This search looks for an effective hole mass of 0.311 mₑ, within 0.050 mₑ, among 12 crystals that contain cadmium. Each candidate is calculated in turn with r2SCAN in Quantum ESPRESSO. The crystal structures were relaxed beforehand with PBEsol. Previous calculations provide the minimum direct gap for all candidates. The table below collects them.

```
candidate     structure  minimum direct gap (eV)
MgZn2Cd3S6         P3m1                     1.88
CdCO3              R-3c                     4.17
CdZnS2            P-4m2                     1.89
CdS         zinc blende                     1.44
CdS            wurtzite                     1.52
MgCdHgS3           P3m1                     1.02
CaCd2P2           P-3m1                     1.29
ZnCd2S3            P3m1                     1.63
CaZn2CdO4          Amm2                     1.23
CaZn2Cd3S6         P3m1                     1.87
MgCd2S3            P3m1                     1.97
CdF2           fluorite                     4.15
```

In earlier results for crystals that contain cadmium, a larger minimum direct gap usually accompanies a larger effective hole mass. Candidates are chosen with this in mind. We compute CdS (wurtzite) first and obtain 0.381 mₑ. Since the value is above the target, we try CdS (zinc blende), with a smaller minimum direct gap of 1.44 eV. This gives 0.329 mₑ. This lies within the tolerance, so this crystal is the one looked for.